Using PET-OMat-S in UPET, we searched for the biaxial strain in the (001) plane at which the density of Ca3FeCu2O6 (P4/mmm) equalled 4.43 g/cm³ within 0.01 g/cm³. Only 0, +0.5, +1 and +1.5 % were open to calculation, so the answer had to be chosen from among these values.

Starting at +1.5 %, we found 4.40 g/cm³. Given a value that was too low, and given that stretching a crystal usually lowers its density, the search moved to +1 %. The calculation returned 4.44 g/cm³. The result was close enough to 4.43 g/cm³, within the tolerance, and the search stopped here. Between the runs, interpolation gave about +1.125 % as the setting for exactly 4.43 g/cm³.